Target in-plane Young's modulus in sheets that contain zirconium

The question is which of 11 sheets that contain zirconium reaches an in-plane Young's modulus of 79 N/m, with a tolerance of 2 N/m. Candidates are calculated individually with PET-OMat-S in UPET.

The table lists the mean nearest-neighbour distance of each candidate, taken from earlier calculations.

```
candidate	mean nearest-neighbour distance (Å)
ZrSnS4	2.57
ZrSe2	2.71
ZrHfTa2Se8	2.63
ZrS2	2.57
ZrSnTe4	2.93
ZrPtSe4	2.58
ZrS3	2.35
ZrO2	2.13
ZrWSe4	2.59
ZrTe2	2.93
ZrSn3SeS7	2.57
```

The candidates are sheets that contain zirconium. For such sheets that contain zirconium, earlier results link a larger mean nearest-neighbour distance with a lower in-plane Young's modulus in most cases. The choice relies on this link. For the first candidate, ZrPtSe4, the in-plane Young's modulus comes out as 43 N/m. The value falls short of the target, so the search moves to a smaller mean nearest-neighbour distance. ZrS3, at 2.35 Å, gives 80 N/m. This is within the tolerance. The search ends after two runs with this crystal.